Screening crystals of 5 elements by formation energy

The question was which of 14 crystals of 5 elements has a formation energy of -1.0771 eV/atom, within 0.0900 eV/atom. The formation energy had to be calculated with LDA in SIESTA 5.4.2 for one candidate at a time. Earlier calculations provide the mean nearest-neighbour distance for all of the candidates, which I list here.

\begin{tabular}{lrr}
\hline
candidate & structure & mean nearest-neighbour distance (Å) \\
\hline
RbHf2AlSO5 & Pmmm & 2.080 \\
NbWTe2SeS & P3m1 & 2.584 \\
Ga4BiSbAsP & Cm & 2.463 \\
Co2NiPdSi3Ge & Pm & 2.281 \\
Li4Cd2SiGeO8 & Pm & 1.813 \\
AlGa3In4Se5S3 & Pm & 2.462 \\
HfNbCo4Mo2Si4 & Pm & 2.350 \\
Ge3Sn3Te3SeS2 & Cm & 2.810 \\
Mg2Zn4GaIn3O12 & Pm & 1.969 \\
ScZnAlSnN4 & Pm & 1.970 \\
TiZnCu2Se2S2 & Fmm2 & 2.286 \\
Al2In4Sb4PN & P-4m2 & 2.532 \\
NiPdIr2Si2Ge2 & Pm & 2.384 \\
ZnCdHg2Te2S2 & P3m1 & 2.510 \\
\hline
\end{tabular}

Among crystals of 5 elements, a larger mean nearest-neighbour distance has mostly gone together with a higher formation energy in earlier results, and this guided the search.

The first candidate was Ge3Sn3Te3SeS2, for which the formation energy came out as -0.3443 eV/atom.

To bring the value down, the next crystal needed a smaller mean nearest-neighbour distance. I took NbWTe2SeS, with 2.584 Å, and the result was -0.5524 eV/atom.

A linear estimate from the last two results gives a mean nearest-neighbour distance of about 2.014 Å. The closest remaining candidate is ScZnAlSnN4, with 1.970 Å, which gave -1.1379 eV/atom.

The search can stop here, as this crystal matches the target value, -1.0771 eV/atom.